We search for the share of Ag replaced by In that sets the mean nearest-neighbour distance of LiAg3 (Cu3Au type) to 2.94 Å within 0.03 Å. Each run uses PBEsol in the unnamed plane-wave code. Calculations are available only at 0, 66.7, 83.3 and 100 %.

We start at 66.7 %. This gives 3.00 Å.
The first value is too high. To learn which way to move, we run at 0 %. This gives 2.83 Å.
Settings 0 % and 66.7 % are adjacent, and their results enclose the target of 2.94 Å. Neither is within the tolerance. The search therefore ends without a match. The nearest result is 3.00 Å, obtained with 66.7 %. Interpolation suggests about 43 %.